We look for the biaxial strain in the (001) plane at which the minimum direct gap of CsO (Immm) reaches 3.50 eV, within 0.01 eV, using HSE06@PBE in GPAW. Before these calculations, the crystal structures were relaxed with r2SCAN. Only the settings -1.2, 0, +1.2 and +2.4 % are available for runs.

First, at 0 %: 3.43 eV. That is too low, and one run does not show which way to go, so a second run follows at +1.2 %. It gives 3.38 eV.

Next, a linear estimate: about -1.7 %. The nearest available setting is -1.2 %, and it gives 3.50 eV. That is close enough to the target of 3.50 eV, and the search stops here.